## Finding a crystal with a chosen shear modulus among crystals that contain ruthenium

Calculations with LDA in Quantum ESPRESSO 7.5 are made for one candidate after another, to find which of 9 crystals that contain ruthenium has a shear modulus of 110.88 GPa within 3.00 GPa.

For each candidate, previous calculations provide the formation energy, as shown below.

```
candidate     structure  formation energy (eV/atom)
LiAl2Ru         Heusler                      −0.510
RuSi              P2_13                      −0.693
NbRuSi     half-Heusler                      −0.325
RuSi          CsCl type                      −0.700
RuWSi      half-Heusler                      −0.172
RuMoSi     half-Heusler                      −0.240
VRuSi      half-Heusler                      −0.247
AlRu          CsCl type                      −0.636
TiRu          CsCl type                      −0.768
```

The choice is guided by earlier results for crystals that contain ruthenium: in these, a higher formation energy mostly accompanies a lower shear modulus. The first candidate is NbRuSi, whose shear modulus comes out as 57.33 GPa. The result falls short of the target, so the search turns to a lower formation energy. With TiRu, whose formation energy is −0.768 eV/atom, the value is 118.75 GPa. Drawing a straight line through the two latest results gives a formation energy of about −0.711 eV/atom. RuSi (CsCl type), with −0.700 eV/atom, is closest among those left and yields 122.33 GPa. With RuSi (CsCl type), the value moved the wrong way, despite the guide. The formation energy does not account for everything, and further candidates are calculated. As the value is above the target, RuSi (P2_13) is tried next, having a higher formation energy (−0.693 eV/atom). It yields 111.74 GPa. This crystal fulfils the requirement. No further candidates are examined.